Using r2SCAN in VASP, we calculate the minimum direct gap of 10 crystals that contain arsenic one at a time until we find one that reaches 2.006 eV within 0.200 eV. Earlier calculations provide the formation energy for each of the candidates, and we collect these values in the table that follows.

| candidate | structure | formation energy (eV/atom) |
|---|---|---|
| Al2GaAsP2 | I-4m2 | -0.624 |
| Li6AsPO8 | P23 | -2.269 |
| AlGa2As3 | Cm | -0.512 |
| BaBe2As2 | I4/mmm | -0.783 |
| ScAsO4 | I-4 | -2.350 |
| Tl3AsS3 | R3m | -0.404 |
| Ga2InAs3 | P3m1 | -0.407 |
| Ga2AsP | P-4m2 | -0.482 |
| CsMg4AsN2 | P4/mmm | -0.572 |
| In7As5P2 | R3m | -0.381 |

Since earlier results for crystals that contain arsenic mostly pair a higher formation energy with a smaller minimum direct gap, we can use the formation energy to steer the search among these candidates.

Beginning with Tl3AsS3, we find a minimum direct gap of 1.401 eV.

To raise the result, a candidate with a lower formation energy is selected: Al2GaAsP2 (-0.624 eV/atom), giving 2.047 eV.

With this result inside the tolerance, we have found the crystal we were looking for.